## A search for a target density of PbTe (rock salt) by adjusting the share of Pb replaced by Sn

The aim is to find the share of Pb replaced by Sn at which the density of PbTe (rock salt) reaches 7.852 g/cm³, within 0.060 g/cm³. Calculations with PBE in VASP are used to answer this. The choice is limited to 0, 25, 50 and 75 %, because runs were possible only at these settings.

At 75 %, the first calculation gives 6.664 g/cm³. With the first run at the limit of the range and its value too low, only the settings on the far side were left to try. 25 % came next and gave 7.478 g/cm³. From a straight line through the last two runs, the target should be reached near 2 %. The run at 0 %, the nearest available setting, gives 7.878 g/cm³. This is within the tolerance, so the search ended after three runs.